Adjusting the biaxial strain in the (010) plane to set the mean nearest-neighbour distance of ScHS2 (Cmc2_1)

We look for the biaxial strain in the (010) plane that brings the mean nearest-neighbour distance of ScHS2 (Cmc2_1) to 1.9608 Å, with a tolerance of 0.0009 Å. The calculations use PET-OMat-S+D3(BJ) as implemented in UPET 0.3.1. Runs are only possible at the following settings: 0, +0.5, +1 and +1.5 %.

We start at 0 %, which gives 1.9492 Å. It is well established that stretching a crystal usually moves its atoms apart. With the current value too low, the sensible next choice is +0.5 %, and it yields 1.9548 Å. From a linear estimate based on the last two runs, the target lies at about +1.04 %. Running at +1 %, the nearest available setting, yields 1.9608 Å. With the result inside the tolerance around the target of 1.9608 Å, the search is complete.